Target minimum direct gap: candidates among crystals of space group Cm

The task is to find a minimum direct gap of 3.115 eV, within 0.100 eV, among 12 crystals of space group Cm. Candidates are calculated one at a time using PBEsol in VASP 6.6.1.

For each candidate, the formation energy is known from earlier calculations and is shown below.

| candidate | formation energy (eV/atom) |
|---|---|
| HfSiN2O | -1.8978 |
| Al3Ga3InN7 | -0.8829 |
| Bi3SbTe4Se2 | -0.2442 |
| Sc2AlBN4 | -1.2677 |
| Al3GaS6 | -0.9719 |
| Ga3SbAsP | -0.2485 |
| K4AgAuSbAs | -0.4256 |
| NaPTeH2O3 | -1.3906 |
| Ge5Te2Se2S | -0.1770 |
| Al3GaIn2P6 | -0.4001 |
| Bi2Sb2Te3S3 | -0.1892 |
| Zn4Te3S | -0.4606 |

Earlier results for crystals of space group Cm show that those with a higher formation energy mostly have a smaller minimum direct gap. This guides the choice of candidates.

1. The first candidate is NaPTeH2O3, and its minimum direct gap comes out as 2.868 eV.
2. To raise the value, the next candidate has a lower formation energy. This is HfSiN2O at -1.8978 eV/atom, giving 3.104 eV.

With this, the crystal that was looked for is found.